We search 10 single layers for an ionisation energy of 7.4 eV within 0.1 eV, running PBE in SIESTA 5.4.2 on one candidate after another. The structures are relaxed with PBEsol first and then used as they are.

Earlier calculations give the band gap of each candidate, as listed below.

| candidate | band gap (eV) |
|---|---|
| Zr2Hf4Se7S5 | 0.681 |
| SnSeS | 1.023 |
| ZrPt3Se8 | 0.548 |
| PtSe2 | 1.498 |
| InClO | 2.853 |
| TaNbSe2S2I4 | 1.414 |
| ZrHf2Se6 | 0.473 |
| Ga3In3Se4S2 | 1.965 |
| SnPbSe2 | 0.962 |
| SiP | 1.887 |

Earlier results show a trend within single layers. A larger band gap mostly comes with a higher ionisation energy, which points to the next candidate. The first calculation, for TaNbSe2S2I4, returns an ionisation energy of 5.0 eV. The result falls short of the target. We move to a larger band gap and take Ga3In3Se4S2 (1.965 eV), which yields 5.9 eV. Below target. Next comes InClO, with a larger band gap (2.853 eV), and the result is 7.4 eV. This crystal meets the target of 7.4 eV, so the search ends after three runs.